Among 9 crystals that contain nitrogen, one with a density of 12.77 g/cm³, within 0.40 g/cm³, was sought. Each candidate was calculated in turn with PBEsol in Quantum ESPRESSO 7.5. The mean atomic mass of each candidate was already known and is listed below.

| candidate | mean atomic mass (u) |
|---|---|
| LiTi2N3 (Cmcm) | 24.1 |
| ZrSi3Ge2N8 (R-3m) | 30.9 |
| ZrTi2N3 (Immm) | 38.2 |
| HfTi3CN (Amm2) | 58.0 |
| Ta2MoN3 (P3) | 83.3 |
| Hf3CN2 (P-3m1) | 95.9 |
| TiTaN2 (P3m1) | 64.2 |
| Ta2CrCN2 (P-6m2) | 75.7 |
| Al3B3AsN5 (Cm) | 21.5 |

Among crystals that contain nitrogen, earlier results had shown that the density was mostly higher where the mean atomic mass was higher. The candidates were picked with this in mind.

The first candidate was ZrSi3Ge2N8, with a density of 5.26 g/cm³.

The value was below the target. A higher mean atomic mass was needed, and Ta2MoN3, at 83.3 u, gave 12.56 g/cm³.

The search closed with Ta2MoN3, whose value of 12.56 g/cm³ met the target of 12.77 g/cm³.